Question: at which biaxial strain in the (0001) plane does the volume per atom of Zn2GeSnO6 (R3) reach 11.35 Å³, within 0.02 Å³? The answer is obtained from PBE calculations in VASP 6.6.1. Calculations are available only at 0, +0.75, +1.5 and +2.25 %.

At 0 %, the calculation yields 11.14 Å³. It is known that stretching a crystal usually gives it more volume. As the value so far is too low, the search continued with +1.5 %. The result was 11.35 Å³. The run at +1.5 % gives 11.35 Å³, which is within tolerance. The search is complete.